### Search over pressure for a wanted Drude plasma energy of TaS2 (CdI2 type)

The Drude plasma energy of TaS2 (CdI2 type) is to reach 5.26 eV within 0.04 eV. The pressure needed is found by calculations with PBE+D3(BJ) in VASP 6.6.1. The available settings are limited to 0, 2, 4 and 8 GPa.

Starting at 0 GPa, the result is 4.85 eV. The first run used the extreme setting, and its value was too low, so only settings on one side remain. Next is 4 GPa, giving 5.13 eV.

Right direction, not far enough. Next 8 GPa: 5.34 eV. Search ended without a match. Results for the adjacent settings 4 GPa and 8 GPa enclose 5.26 eV but are outside tolerance. 8 GPa comes closest with 5.34 eV, and a straight line between the two crosses the target near 6.5 GPa.